The task is to identify, among 10 crystals that contain aluminium, one with a volume per atom of 23.2 Å³ within 0.6 Å³. Calculations with PET-OMAD-S in UPET 0.3.1 are carried out for one candidate at a time. Each candidate's mean atomic mass, known beforehand, is given in the following table.

| candidate | structure | mean atomic mass (u) |
|---|---|---|
| Al3InAs4 | Pm | 61.93 |
| ZnAl | R-3m | 46.18 |
| YSc2Al2N5 | R3m | 30.28 |
| Sc2AlBP4 | Pm | 31.45 |
| AlIn2As3 | P-3m1 | 80.23 |
| Al2Ga2Sb3P | P3m1 | 73.71 |
| Al2CoCu | Cmme | 44.11 |
| Y2Al3In3N8 | Cmm2 | 44.70 |
| AlGa3As3P | Cm | 61.49 |
| Al3CuTe2S3 | P-62m | 55.10 |

Earlier results for crystals that contain aluminium show that those with a higher mean atomic mass mostly have a larger volume per atom, and this guides the choice of candidates. The search started from Al3CuTe2S3, for which the calculated volume per atom is 27.2 Å³. Because the result is too high, a candidate with a lower mean atomic mass followed, namely Al2CoCu with 44.11 u. The calculated value is 12.1 Å³. As the value is too low, the search moved to a higher mean atomic mass, taking ZnAl (46.18 u). The outcome was 15.3 Å³. After three runs, the search is closed without a suitable crystal. The results obtained, read together with the guiding rule, place the required mean atomic mass between 46.18 u and 55.10 u. No untried candidate lies within these bounds. The nearest value recorded was 27.2 Å³, for Al3CuTe2S3.